**On the biaxial strain in the (11-20) plane required for a given density of In6SbAs5 (P3m1)**

The aim is to find the biaxial strain in the (11-20) plane at which the density of In6SbAs5 (P3m1) equals 5.82 g/cm³, within a tolerance of 0.02 g/cm³. The calculations use LDA in SIESTA. The set of settings at which calculations were possible is limited to -4.5, -3, -1.5 and 0 %.

A first run is made at 0 %, giving 5.72 g/cm³. At this stage the result is too low. It is known that stretching a crystal usually lowers its density, and the search therefore moves to -3 %. This setting gives 5.93 g/cm³. A linear estimate from the last two runs places the target near -1.4 %. The closest setting that can be used is -1.5 %, and there the value is 5.83 g/cm³. With this result inside the tolerance, the search is complete after three runs.